Matching a wanted elastic constant C13 across crystals of three elements

Using MACE with MACE-MPA-0, the workflow calculates the elastic constant C13 of 13 crystals of three elements one by one until it finds a value of 42.1 GPa, within 6.0 GPa. The table below lists the volume per atom of each candidate, as known from earlier calculations.

| candidate | structure | volume per atom (Å³) |
|---|---|---|
| KGa9Co2 | P6/mmm | 18.03 |
| ErTaO4 | I-4m2 | 14.82 |
| TiMo2N3 | P-6m2 | 9.94 |
| InTlTe2 | I4/mcm | 35.03 |
| Y3AlO6 | R3 | 13.01 |
| Al2CoCu | P4mm | 12.81 |
| K3ICl2 | P-6m2 | 36.72 |
| CdGeAs2 | I-42d | 26.33 |
| Fe4CoNi3 | R3m | 11.59 |
| ScInN2 | P-3m1 | 12.28 |
| VAlCo2 | P4/mmm | 11.87 |
| AlInS3 | R32 | 20.04 |
| CeB5C | P4mm | 9.51 |

The choice is guided by earlier results for crystals of three elements, where the elastic constant C13 is mostly lower when the volume per atom is larger.

Starting the search, K3ICl2 is calculated first and gives 8.1 GPa.

Since the result lies below the target, a crystal with a smaller volume per atom is taken next: InTlTe2, at 35.03 Å³, which gives 12.1 GPa.

Drawing a straight line through the two most recent results places the target near a volume per atom of 22.36 Å³. The nearest remaining crystal is AlInS3, at 20.04 Å³, which yields 52.6 GPa.

From the last two points, a linear estimate suggests a volume per atom of roughly 23.93 Å³. The candidate nearest to this is CdGeAs2, with 26.33 Å³, and its result is 44.5 GPa.

This crystal is therefore the one the search was looking for, and the search ends after four runs.